For CsBr (CsCl type), the pressure is varied until the calculated minimum direct gap equals 5.258 eV within 0.010 eV. All runs use r2SCAN+D3(BJ) in VASP 6.6.1. Calculations are available only at the following settings: 0, 2, 4 and 8 GPa.

The search begins at 4 GPa, which gives 5.120 eV. The result lies below the target. To establish the direction, a second run is carried out at 8 GPa, which yields 4.870 eV. Using a linear estimate from the last two runs, the target lies at about 1.8 GPa. The nearest available setting, 2 GPa, gives 5.254 eV. This satisfies the tolerance, and the search is concluded.